Using CP2K with optB88-vdW, we calculate the maximum zone-centre phonon frequency without LO shift of 9 crystals that contain arsenic, one at a time, until one reaches 130.32 cm⁻¹ within 2.00 cm⁻¹.

Earlier calculations give the volume per atom of each candidate, listed below.

| candidate | structure | volume per atom (Å³) |
|---|---|---|
| LaAs | rock salt | 29.926 |
| AuSnAs | C2 | 26.328 |
| GaAs | zinc blende | 24.109 |
| AlGaSbAs | Pmm2 | 26.997 |
| ZnInAsSe | R3m | 27.096 |
| TiAs | rock salt | 17.689 |
| As2Te2Se | R-3m | 28.053 |
| TaWAs2 | Pmm2 | 17.218 |
| GaIn5As6 | P-4m2 | 29.069 |

In earlier results for crystals that contain arsenic, candidates with a larger volume per atom were mostly those with a lower maximum zone-centre phonon frequency without LO shift. This informs which one we try next.

The first result, for TaWAs2, is 263.31 cm⁻¹. To bring the value down, the search moves to a larger volume per atom and takes GaIn5As6 (29.069 Å³), which gives 253.51 cm⁻¹. The value is above the target. The next candidate should have a larger volume per atom. LaAs has 29.926 Å³, and it gives 130.11 cm⁻¹. The calculation for LaAs gives 130.11 cm⁻¹ and meets the target, so the search ends after three runs.